Exercise: setting the in-plane stress of TiNb3Al2C2 (P-3m1) by changing the biaxial strain in the (0001) plane

The goal is to find the biaxial strain in the (0001) plane that brings the in-plane stress of TiNb3Al2C2 (P-3m1) to −3.58 GPa, with a tolerance of 0.70 GPa. Each run is a PBE calculation in GPAW 26.7.0. In this exercise, calculations are limited to -2, -1, +1 and +2 %.

The first run, at −2 %, gives −7.40 GPa. At this point the result is too low, and more stretching needs more tensile stress. The search therefore continues with −1 %, which yields −3.53 GPa. That is close enough to the target of −3.58 GPa, and we stop after two runs. By interpolation, the setting for exactly −3.58 GPa is about −1.01 %.